The aim is to find, among 12 crystals of space group P-6m2, a crystal whose maximum zone-centre phonon frequency without LO shift is 426 cm⁻¹ within 20 cm⁻¹. We calculate one candidate after another, using PET-OMAD-S in UPET 0.3.1. The following table summarises what earlier calculations tell us about the mean nearest-neighbour distance of each candidate.

<table>
<tr><th>candidate</th><th>mean nearest-neighbour distance (Å)</th></tr>
<tr><td>Ta3VN4</td><td>2.166</td></tr>
<tr><td>Sn2SbI</td><td>3.137</td></tr>
<tr><td>ScTaS2</td><td>2.479</td></tr>
<tr><td>NbRuCN</td><td>2.029</td></tr>
<tr><td>Cd4Sb2Se</td><td>2.718</td></tr>
<tr><td>Cu3AsP</td><td>2.239</td></tr>
<tr><td>CaHgGeSb2</td><td>2.794</td></tr>
<tr><td>Zn3InAs2P</td><td>2.470</td></tr>
<tr><td>TiNbC2</td><td>2.104</td></tr>
<tr><td>Na2LiCuSe2</td><td>2.631</td></tr>
<tr><td>Pt6RhIr</td><td>2.706</td></tr>
<tr><td>InCuAu2</td><td>2.725</td></tr>
</table>

Within crystals of space group P-6m2, earlier results show the mean nearest-neighbour distances and maximum zone-centre phonon frequencies without LO shift mostly moving in opposite directions, with a larger mean nearest-neighbour distance usually meaning a lower maximum zone-centre phonon frequency without LO shift. This is what guides our choice.

Starting with CaHgGeSb2, we get 230 cm⁻¹. The result is below the target, so we pick a crystal with a smaller mean nearest-neighbour distance. Zn3InAs2P, at 2.470 Å, gives 360 cm⁻¹. Drawing a straight line through the last two points, we expect the target at a mean nearest-neighbour distance of roughly 2.306 Å. Cu3AsP, with 2.239 Å, is nearest among those left. Its result is 426 cm⁻¹. With this result inside the tolerance, the search has found its crystal after three runs.